### Searching crystals that contain niobium for a target density of states near the Fermi level

We search 12 crystals that contain niobium for a density of states near the Fermi level of 0.717 states/eV per atom, within 0.020 states/eV per atom, calculating one candidate at a time with rev-vdW-DF2 in CP2K 2026.2. The candidates and their volumes per atom, as found in earlier calculations, are these:

\begin{tabular}{lrr}
\hline
candidate & structure & volume per atom (Å³) \\
\hline
Ta3NbC4 & Cmmm & 11.0 \\
TiNbMo2 & Imm2 & 16.3 \\
NbWSe4 & Cm & 21.5 \\
TaNbSe2S2 & Cm & 21.0 \\
TiNbN2 & R-3m & 10.2 \\
Sr2TiNbO6 & P4/mmm & 12.8 \\
NbN & NiAs type & 11.0 \\
NbSbAs2F2 & P-6m2 & 18.2 \\
NbMoS4 & P-6m2 & 18.8 \\
HfNbCN & P4/mmm & 11.5 \\
HfNb2VC4 & R3m & 11.0 \\
NbMo2 & I4/mmm & 16.5 \\
\hline
\end{tabular}

Within crystals that contain niobium, earlier results link a larger volume per atom to a higher density of states near the Fermi level in most cases. This points the search to the next candidate.

For HfNbCN, calculated first, the result is 0.353 states/eV per atom. Since the value falls short of the target, TaNbSe2S2 follows, with a larger volume per atom of 21.0 Å³. It yields 0.705 states/eV per atom. The search stops here, since this crystal meets the requirement. It took two runs.